At which biaxial strain in the (001) plane does WO3 (P4/ncc) reach a density of 7.19 g/cm³, within 0.02 g/cm³? We settle this with r2SCAN calculations done in VASP. We can run the calculation at -2, -1, 0, +1 and +2 %, but not at settings between these values.

The search begins at 0 %, with a result of 7.08 g/cm³. Our current value was too low. Physics helps here: stretching a crystal usually lowers its density. That fixes the side of the next setting, -2 %, and the run there gave 7.31 g/cm³. Drawing a straight line through the last two results puts the target at roughly -1.0 %. The next run was therefore at -1 %, the nearest available setting, and gives 7.20 g/cm³. That result falls inside the tolerance, and the search ends after three runs.